Calculations with PET-OMAD-S in UPET are used to find the share of Ni replaced by Ag for which MgNiSb (half-Heusler) attains a Debye temperature of 346 K, to within 8 K. The settings considered here are restricted to 0, 25, 50, 75 and 100 %.

At 75 %, a value of 240 K is obtained. Since the value is too low and the direction of change is not yet known, a second calculation is carried out at 50 %, yielding 288 K.

From a straight line through the two most recent results, the target is expected at about 20 %. The run is made at 25 %, the nearest available setting, and gives 314 K. The last step went in the right direction but not far enough, so 0 % is tried next. It gives 348 K. The target is thus reached within the tolerance, and the search was completed after four runs.